The aim is to find the biaxial strain in the (111) plane that brings the in-plane stress of SiC (zinc blende) to 5.05 GPa within 1.00 GPa, using EDIP calculations performed in LAMMPS 22 Jul 2025. The available runs are restricted to the settings -2, -1, +1 and +2 %.

The first run, at -2 %, gives -10.77 GPa. As the current value is too low and more stretching needs more tensile stress, the search moves to +1 %. The result there is 4.96 GPa. The result agrees with the target of 5.05 GPa within the tolerance, so no further run is needed.